The question here is at which pressure the volume per atom of VW3Si4Ge4 (Imm2) reaches 14.01 Å³, within 0.03 Å³. Calculations with PBE in GPAW are used to answer it. The available settings are limited to 0, 2.5, 5 and 7.5 GPa, and no runs are possible between or beyond them.

We start at 0 GPa, which gives 14.40 Å³. So far the result is too high. It is known that pressure lowers the volume per atom, and this points to 2.5 GPa as the next setting. That run gives 14.21 Å³. From the last two runs, a linear estimate places the target near 5.1 GPa. The run at 5 GPa, the nearest available setting, gives 14.03 Å³. The value falls within the tolerance of the target, which completes the search in three runs.